Among 17 crystals of space group C2/m, we seek one whose mean nearest-neighbour distance is 2.509 Å, to within 0.040 Å. Runs in the unnamed plane-wave code with r2SCAN give the mean nearest-neighbour distance candidate by candidate.

The following list shows the mean atomic mass, known for all candidates.

```
candidate  mean atomic mass (u)
Ti5WC6                     41.3
GeSnO4                     42.6
CsTlO                     117.8
BaSnP2O8                   37.2
Ti3Co4Ag                   60.9
Ta6Mo                     168.8
Ni5Si3Ge2                  52.3
ZrGeO4                     38.0
Na2Cu4S3                   44.0
Sr2Nb2O7                   43.0
LuCN                       67.0
TiSi3O8                    21.7
Na2CoSnO4                  36.0
TiAl4Mo                    42.0
VW2Ge6                     94.9
Ti5SnP6                    45.3
Sr4TaAlO8                  49.0
```

Among crystals of space group C2/m, earlier results show that a higher mean atomic mass mostly goes with a larger mean nearest-neighbour distance. This guides the choice. The candidate Ni5Si3Ge2 goes first and gives 2.338 Å. The result falls short of the target. We move to a higher mean atomic mass and pick LuCN (67.0 u), which gives 1.681 Å. The rule of thumb fails for LuCN, whose result lies further from the target. Other factors than the mean atomic mass matter too. Since the value is too low, we choose Ta6Mo, whose mean atomic mass is higher at 168.8 u. Its result is 2.783 Å. The result exceeds the target. We move to a lower mean atomic mass and pick CsTlO (117.8 u), which gives 2.542 Å. This crystal meets the target of 2.509 Å. The search ends after four runs.